Target density of states near the Fermi level among crystals of space group P3m1

Search over 10 crystals of space group P3m1 for a density of states near the Fermi level of 0.6 states/eV per atom within 0.1 states/eV per atom. Method: PBEsol in GPAW, one candidate per run. Known volumes per atom of the candidates, from earlier calculations:

\begin{tabular}{lr}
\hline
candidate & volume per atom (Å³) \\
\hline
GaCuPtAs & 16.203 \\
Ga2SbAs3 & 26.211 \\
Mg5In3 & 23.177 \\
Hf2AlCu & 18.064 \\
SiGePbC & 19.761 \\
Ag2AuSn & 18.853 \\
Ta3Re7 & 15.555 \\
Ba2NiPtS6 & 21.694 \\
In2PN & 20.052 \\
NiAuPd2 & 14.452 \\
\hline
\end{tabular}

Among crystals of space group P3m1, a larger volume per atom has mostly gone with a lower density of states near the Fermi level in earlier results, and the choice follows this. Start with In2PN: 0.1 states/eV per atom. Below the target, so a smaller volume per atom is needed: Ta3Re7, at 15.555 Å³, gives 0.9 states/eV per atom. The last two results, joined by a straight line, point to a volume per atom near 17.241 Å³. Hf2AlCu, at 18.064 Å³, comes nearest and gives 0.6 states/eV per atom. This matches 0.6 states/eV per atom within the tolerance, so this crystal is the one looked for.